Which of 16 crystals of space group R32 reaches a formation energy of -2.96 eV/atom, within 0.09 eV/atom? We answer by computing candidates in turn with PBE+U in VASP 6.6.1.

The following table lists the volume per atom of every candidate from earlier calculations.

| candidate | volume per atom (Å³) |
|---|---|
| SrFe2Bi2O7 | 18.5 |
| YNi3B4O12 | 10.1 |
| YFe3B4O12 | 10.2 |
| Ba7FePt2O12 | 16.9 |
| Fe3SbO4F3 | 21.6 |
| DyV3B4O12 | 10.4 |
| Ca7VCo2O12 | 11.9 |
| SrCo2Re2O7 | 19.8 |
| EuAl9Ni3 | 16.6 |
| LaNi3B4O12 | 10.5 |
| ErFe3B4O12 | 10.2 |
| NaV3S2O14 | 13.4 |
| CaGd3Si8 | 21.0 |
| Ca7MnRh2O12 | 12.6 |
| Ca6ScCo3O12 | 11.5 |
| EuAl2Bi2O7 | 17.3 |

Earlier results for crystals of space group R32 show that a larger volume per atom mostly goes with a higher formation energy. This trend guides the choice of candidates.

The first candidate is SrFe2Bi2O7. Its formation energy comes out as -1.90 eV/atom. Since the value is above the target, we try Ca7MnRh2O12, with a smaller volume per atom of 12.6 Å³. This gives -2.67 eV/atom. By a linear estimate, the target corresponds to a volume per atom of about 10.4 Å³. DyV3B4O12, at 10.4 Å³, is the nearest remaining choice. It yields -2.91 eV/atom. The search is complete after three runs, as this crystal meets the target within the tolerance.